Which of 14 crystals that contain zinc has a band gap of 0.813 eV, within 0.100 eV? The band gap is calculated for one candidate at a time, with PBEsol in VASP. The following table gives the known mean atomic mass of each candidate.

```
candidate             mean atomic mass (u)
MnZnO3 (I4/mcm)                       33.7
ZnIr (NiAs type)                     128.8
Li2ZnSnS4 (I-42m)                     40.8
ZnBeSe2 (I-42d)                       58.1
Mg3ZnO4 (P-43m)                       25.3
Ca3ZnO4 (Pmm2)                        31.2
Zn6TeS5 (P31m)                        56.7
Zn2CdSn3O6 (Cm)                       57.9
ZnCd5W2N8 (P1)                        69.2
LaZn3SiPb (P6_3/mmc)                  95.1
ZnCoTeO (P3m1)                        67.0
EuZnSb (P6_3/mmc)                    113.0
CaZn2SeS2 (P3m1)                      52.3
Zn3AlAg3Sn (Pm)                       83.2
```

In the earlier results for crystals that contain zinc, the band gap was mostly smaller for crystals whose mean atomic mass is higher. This trend guided the order in which candidates were examined.

Zn6TeS5 is calculated first. A band gap of 1.708 eV is obtained. Since the value is too high, a candidate with a higher mean atomic mass is chosen. Zn3AlAg3Sn (83.2 u) gives 0.000 eV. A straight line through the last two results puts the target at a mean atomic mass of about 70.6 u. Of the remaining candidates, ZnCd5W2N8 comes closest with 69.2 u, and it gives 1.291 eV. The search is concluded without a match. From the results obtained and the rule used to guide the search, the wanted crystal is expected to have a mean atomic mass between 69.2 u and 83.2 u, but none of the untried candidates falls within this interval. The closest value found was that of ZnCd5W2N8, 1.291 eV.